Our aim was to tune the biaxial strain in the (001) plane until the minimum direct gap of SnO (Pmn2_1) came within 0.020 eV of 2.242 eV. All runs were done in the unnamed code with r2SCAN+rVV10. Our choice was restricted to the settings we could actually run, which were -2, -1, 0, +1 and +2 %.

We started at 0 % and got 2.354 eV. The value is above the target, but from a single run we do not know in which direction to move. A second run at -2 % gives 2.127 eV. The linear estimate from the last two runs is about -1.0 %. We used -1 %, the nearest available setting, which gives 2.241 eV. That lies within the tolerance of the target, so no more runs are needed.